Setting the mean nearest-neighbour distance of ZrNbPb2O6 (P4/mmm) by pressure

This search uses PET-MAD-S 1.6 in UPET 0.3.1 to find out at which pressure the mean nearest-neighbour distance of ZrNbPb2O6 (P4/mmm) comes to 2.1673 Å, within 0.0030 Å. Runs can be done only at 0, 5, 10 and 20 GPa, and at no other settings.

Run one is at 0 GPa and comes out at 2.2013 Å.
10 GPa comes next, because the value is too high and pressure usually brings the atoms closer together. This run gives 2.1669 Å.
So the answer is 10 GPa, with a result of 2.1669 Å. It took two runs to get there.
To hit 2.1673 Å exactly, interpolation between the runs suggests about 9.88 GPa.